For KAsO2 (Pbcm) we search for the biaxial strain in the (100) plane that gives a minimum direct gap of 4.095 eV within 0.010 eV. Each run is an SCAN calculation in VASP 6.6.1. Before these calculations, all structures had been relaxed with PBEsol. Calculations can be done at -2, -1, 0, +1 and +2 %, and at no other setting.

Our first setting is +2 %. It gives 4.194 eV. The first run sat at one end of the available range and came out too high, so only settings on one side remain. The next run uses 0 % and gives 4.095 eV. That meets the target of 4.095 eV within the tolerance, so no further runs are needed.